Looking among 10 single layers that contain sulfur for an electron affinity of 3.8 eV within 0.1 eV. Electron affinity is calculated for one candidate at a time, with r2SCAN+SOC in the unnamed plane-wave code. The mean nearest-neighbour distance of each candidate is known from earlier calculations.

```
candidate  mean nearest-neighbour distance (Å)
Cu2SO4                                   1.586
WSeS                                     2.447
NbReS4                                   2.402
TiS2                                     2.424
WS2                                      2.409
HfSeS                                    2.607
TiSn3SeS7                                2.502
WMoS4                                    2.404
TaRhS4                                   2.375
Au2SO4                                   1.645
```

The choice is guided by earlier results for single layers that contain sulfur: where the mean nearest-neighbour distance is larger, the electron affinity is mostly larger.

Cu2SO4 first: 3.0 eV.

That is too low, so the next candidate has a larger mean nearest-neighbour distance: TaRhS4, with 2.375 Å. It gives 5.5 eV.

To bring the result down, Au2SO4 was tried, having a smaller mean nearest-neighbour distance of 1.645 Å. It gives 3.9 eV.

This is the crystal sought, found after three runs.